Calculations with PET-OMAD-S in UPET 0.3.1 were used to find the biaxial strain in the (001) plane that brought the density of Ti2Mo2Si3Ge (Pm) to 6.226 g/cm³, within 0.005 g/cm³. Only the settings -1, -0.5, 0, +0.5 and +1 % were available for runs.

Run 1 was made at -1 % and gave 6.252 g/cm³. So far the result was too high. It is known that stretching a crystal usually lowers its density. On that basis 0 % was chosen next. It gave 6.201 g/cm³.

The last two results, joined by a straight line, put the target near -0.49 %. The next run was at -0.5 %, the closest available, and gave 6.226 g/cm³. The run at -0.5 % gave 6.226 g/cm³, which met the target of 6.226 g/cm³. This took three runs.